Tuning the density of Ga2In2AsP3 (R3m) by strain along [0001] under uniaxial stress

Calculations with PBEsol in VASP 6.6.1 are used to find the strain along [0001] under uniaxial stress at which Ga2In2AsP3 (R3m) attains a density of 4.742 g/cm³, to within 0.004 g/cm³. Calculations are available only at the settings 0, +1, +2 and +3 %.

A first calculation at 0 % yields 4.771 g/cm³. The value obtained so far is too high. Since stretching a crystal usually lowers its density, the next run uses +2 %, which gives 4.715 g/cm³.

Following a straight line through the two latest results leads to about +1.0 %. The nearest setting, +1 %, produces 4.743 g/cm³. The target of 4.742 g/cm³ is thereby met within the tolerance, and the search ends after three runs.